We look for the biaxial strain in the (001) plane at which Sc2Al3InN6 (Amm2) has an in-plane stress of -6.7 GPa, within 0.6 GPa, and run PBE calculations in VASP to find it. For this question, the data set offers runs at -2, -1, +1 and +2 % and nowhere else.

At -1 %, the first calculation yields -3.4 GPa. So far the result is too high. Because more stretching needs more tensile stress, the next run uses -2 % and obtains -6.8 GPa. This value falls within the tolerance of the target, so the search ends here after two runs.